Which of 11 crystals that contain cadmium has a band gap of 1.89 eV, within 0.08 eV? The band gap is calculated with mBJ in VASP, one candidate at a time. Geometries: taken from a prior relaxation with PBE. Known mean atomic mass for all candidates:

```
candidate            mean atomic mass (u)
AlInCdO4 (R3m)                       45.5
Mg2Cd3SeS4 (R3m)                     59.3
ZnCd5Se5S (Pm)                       87.9
MgCdSn2O6 (R3)                       47.0
HfCd2SnO6 (R3)                       61.8
CsRbCdSnI6 (P2/m)                   121.1
MgCd3Se4 (P3m1)                      84.7
RbCd2BO3F2 (R32)                     45.2
Zn2Cd2GeSnO8 (Pmm2)                  48.2
Cd2HgO3 (Cm)                         78.9
Cd5Te3Se2 (I-4m2)                   110.3
```

Within crystals that contain cadmium, earlier results suggest that a higher mean atomic mass mostly means a smaller band gap. Candidates picked with that in mind.

Began with Zn2Cd2GeSnO8 and got 2.23 eV. The value is too high, so the next pick has a higher mean atomic mass. Mg2Cd3SeS4, with 59.3 u, gives 2.95 eV. The result for Mg2Cd3SeS4 moved away from the target, against the rule of thumb, so mean atomic mass is not all that counts. Carrying on. Result above target. Next candidate MgCd3Se4, whose mean atomic mass of 84.7 u is higher. It gives 2.15 eV. A straight line through the last two results puts the target at a mean atomic mass of about 93.0 u. Nearest of those left is ZnCd5Se5S, at 87.9 u, and it gives 1.90 eV. This is the crystal sought (target 1.89 eV). Search stopped after four runs.